### Tuning the uniaxial stress of HfSnS4 (P-3m1) by strain along [11-20] under uniaxial stress

Find the strain along [11-20] under uniaxial stress at which HfSnS4 (P-3m1) has a uniaxial stress of −1.0 GPa, within 0.2 GPa. The runs use r2SCAN+D3(BJ) in VASP 6.6.1. The available settings are limited to -1.6, -0.8, +0.8 and +1.6 %.

A first run at −1.6 % yields −2.3 GPa.

With the value too low and given that more stretching needs more tensile stress, the search moves to −0.8 %. Result: −1.1 GPa.

This is within the tolerance, and the search stops here, after two runs.